Which of 12 lead-doped crystals has a change in volume per atom of 1.9 %, within 0.2 %? I worked through them one at a time with r2SCAN calculations in the unnamed code.

For each candidate, the distance to the site's neighbours is known from earlier calculations and is shown below.

| candidate | crystal structure | defect | mean distance to neighbours (Å) |
|---|---|---|---|
| Ge2Sb2Te5 | Cm | Pb-doped, cell of 36 atoms | 3.1951 |
| In | I4/mmm | Pb-doped, cell of 27 atoms | 3.3713 |
| GaIn4Sb3As2 | Cm | Pb-doped, cell of 30 atoms | 2.8823 |
| Al2O3 | Pbcn | Pb-doped, cell of 40 atoms | 2.2416 |
| CaF2 | fluorite | Pb-doped, cell of 48 atoms | 2.4937 |
| CaSnO3 | R-3 | Pb-doped, cell of 40 atoms | 2.1865 |
| Ga4SbAs2N | Pmm2 | Pb-doped, cell of 32 atoms | 2.6572 |
| ZrAl3 | I4/mmm | Pb-doped, cell of 40 atoms | 2.9869 |
| Li2Mg | Cmcm | Pb-doped, cell of 36 atoms | 3.1269 |
| CuBC4N4 | P-43m | Pb-doped, cell of 40 atoms | 2.5636 |
| HgS | zinc blende | Pb-doped, cell of 32 atoms | 2.8102 |
| NaLiTaNbO6 | R3 | Pb-doped, cell of 40 atoms | 2.5576 |

Earlier results for lead-doped crystals suggest that the change in volume per atom is mostly smaller when the distance to the site's neighbours is larger. That guided my choice.

First I calculated Pb-doped Ga4SbAs2N and got 2.5 %.

Since the value is too high, the next choice is Pb-doped HgS, whose distance to the site's neighbours is larger at 2.8102 Å. The result is 1.9 %.

That matches 1.9 %, so this is the crystal I was after, found in two runs.